# How biaxial strain in the (0001) plane controls the density of CdS (wurtzite)

We look for the biaxial strain in the (0001) plane that gives CdS (wurtzite) a density of 4.509 g/cm³, to within 0.008 g/cm³. Each run is a PBE calculation in Quantum ESPRESSO. The choice of settings is fixed. Calculations can be done at -1.5, -0.75, 0, +0.75 and +1.5 %, and at no other values.

At −0.75 %, the first run gives 4.623 g/cm³.

Our value is too high. Because stretching a crystal usually lowers its density, the search moves toward +0.75 %. That run gives 4.547 g/cm³.

A straight line through the last two runs reaches the target near +1.50 %. The closest available setting is +1.5 %. It gives 4.510 g/cm³.

It meets the tolerance. In total the search took three runs.